The aim is to establish, by r2SCAN calculations in the unnamed plane-wave code, the strain along [001] under uniaxial stress at which the c-axis Drude plasma energy of NbH2 (fluorite) equals 5.818 eV to within 0.040 eV. For this study, calculations are possible at -2.4, -1.2, +1.2 and +2.4 % and at no other setting.

The first run, at +1.2 %, gives 6.202 eV.

The result exceeds the target, but one run cannot show the trend. A second run at −1.2 % gives 5.938 eV.

The last two runs, joined by a straight line, point to about −2.3 %. The run at −2.4 %, the nearest available, gives 5.721 eV.

The bracketing settings −2.4 % and −1.2 % are neighbours, and neither brings the result within tolerance of the target, which is 5.818 eV. Of the two, −2.4 % is closer, at 5.721 eV. A linear fit between them meets the target at approximately −1.9 %.